Which of 10 crystals of four elements has a minimum direct gap of 2.654 eV, within 0.090 eV? The minimum direct gap is calculated with r2SCAN+rVV10 in the unnamed code, one candidate at a time. Table of formation energies for the candidates, taken from earlier calculations:

| candidate | formation energy (eV/atom) |
|---|---|
| ScPbSbBr2 (P-6m2) | -0.583 |
| SnPb2Te2Se (P-3m1) | -0.475 |
| ZrTi2Pb3O9 (Pmm2) | -2.650 |
| ZrHfPb2O6 (P4/mmm) | -2.745 |
| ZrTiZn2O6 (R3) | -2.772 |
| Sn3TeSeS (P3m1) | -0.392 |
| GeSnBi4Te8 (C2/m) | -0.232 |
| Y2Bi2Te3S3 (Pm) | -1.154 |
| ZrTiPb2O6 (I4/m) | -2.668 |
| HfAl2SnO6 (P4/mmm) | -2.734 |

Guide for the search: among crystals of four elements, the formation energy and the minimum direct gap have mostly moved in opposite directions in earlier results, a higher formation energy going with a smaller minimum direct gap.

Run 1: Sn3TeSeS, with a minimum direct gap of 0.385 eV. Since the last result is too low, tried ZrTi2Pb3O9 (a lower formation energy, -2.650 eV/atom) and got 2.638 eV. Match found: this is the crystal that was looked for. Search closed.